At which pressure does the density of HfTi5Si6 (Pmmm) reach 5.7 g/cm³, within 0.1 g/cm³? We answer this with calculations using PBEsol in GPAW. Settings in between cannot be run. The allowed settings are 0, 5, 10 and 20 GPa.

The first setting tried is 0 GPa. It yields 5.5 g/cm³. The result so far is too low. We know that pressure raises the density. So the next run uses 10 GPa. It gives 5.9 g/cm³. The last two runs give a linear estimate of about 5.0 GPa. The nearest available setting is 5 GPa. There we get 5.7 g/cm³. This result matches 5.7 g/cm³ within the tolerance. So the search is complete.